# Search over biaxial strain in its plane for a target mean nearest-neighbour distance of WSe2 (single layer)

The question is which biaxial strain in its plane brings the mean nearest-neighbour distance of WSe2 (single layer) to 2.5390 Å within 0.0010 Å. It is answered by runs with rSCAN in GPAW. Runs are possible only at 0, +1, +2 and +4 %.

At 0 %, the first calculation gives 2.5315 Å. So far the value is too low. It is known that stretching a crystal usually moves its atoms apart. This points to +1 % as the next setting. The result is 2.5384 Å. This lies within the tolerance. The search ends after two runs.